Tuning the biaxial strain in the (100) plane to reach a chosen mean nearest-neighbour distance in V12AlSn3 (Pmmm)

Here is the question. At which biaxial strain in the (100) plane does the mean nearest-neighbour distance of V12AlSn3 (Pmmm) reach 2.4717 Å, within 0.0010 Å? We answer it with r2SCAN calculations in VASP 6.6.1. Nothing between the listed points is computed. The available settings are 0, +0.75, +1.5 and +2.25 %.

The first run is at 0 %. It gives 2.4774 Å.

With the extreme setting yielding an excessive value in the first run, the remaining candidates all lie on a single side. The subsequent calculation at +1.5 % returns 2.4616 Å.

Use the last two points for a linear estimate. That gives about +0.54 %. The available setting nearest to it is +0.75 %, with 2.4710 Å.

This meets the target 2.4717 Å within the tolerance. No more runs are needed.